Biaxial strain in the (110) plane as a means to set the band gap of GaAs (zinc blende)

At which biaxial strain in the (110) plane does the band gap of GaAs (zinc blende) come to 1.01 eV, within 0.02 eV? This is answered with r2SCAN in GPAW 26.7.0. Runs are available only at -1.2, 0, +1.2 and +2.4 %.

The first run, at -1.2 %, gives 1.04 eV. Too high a result at the end of the range leaves only one direction open. The first run gave such a result. The next run therefore uses +1.2 %. It yields 0.72 eV. The results at -1.2 % and +1.2 % enclose the target. The next run is at 0 %, which lies between them. It gives 0.96 eV. The best available setting is -1.2 %, with 1.04 eV. It is not within the tolerance of the target, 1.01 eV. The target falls between the results of the neighbouring settings -1.2 % and 0 %. Interpolating linearly between them gives about -0.8 %.